At which biaxial strain in the (001) plane does the mean nearest-neighbour distance of ZnCd2S3 (I-4m2) reach 2.456 Å, within 0.002 Å? We answer this with calculations using PET-OMat-S in UPET 0.3.1. Only the settings -3, -1.5, 0, +1.5 and +3 % can be used for the runs, so we have to pick from this list.

The first run, at −1.5 %, gives 2.464 Å. The current result is too high. We can use what we know, namely that stretching a crystal usually moves its atoms apart, to pick −3 % as the next setting. It gives 2.455 Å.

This falls within the tolerance, so the search is finished. An interpolation between the runs puts the exact value of 2.456 Å at about −2.83 %.